# Matching a desired mean nearest-neighbour distance across crystals that contain germanium

The aim is to identify one of 10 crystals that contain germanium with a mean nearest-neighbour distance of 1.884 Å, accurate to 0.030 Å, and PBEsol calculations in the unnamed code are carried out candidate by candidate.

For all candidates the mean atomic mass is available in advance, as the following table shows.

```
candidate	structure	mean atomic mass (u)
GeO2	P4_32_12	34.9
SrGeF6	Fm-3m	34.3
Ga2Pd3PtGe2	Pm	99.9
VRuGe2	Heusler	74.3
TaGe3	I4/mmm	99.7
Zr4Si3Ge5	Cm	67.7
Ti3GeO8	C2/m	28.7
HfTi2GeO8	Pmm2	39.6
Si4Ge7Sn	Cm	61.6
TaSiGe	P4/nmm	93.9
```

Earlier results for crystals that contain germanium show that those with a higher mean atomic mass mostly have a larger mean nearest-neighbour distance, and this trend guided the choice of candidates.

TaGe3 is taken as the first candidate and yields 2.721 Å. Because the last value is too high, HfTi2GeO8 is chosen next for its lower mean atomic mass of 39.6 u, yielding 1.889 Å. This crystal is therefore the one that was sought, and the search ended there.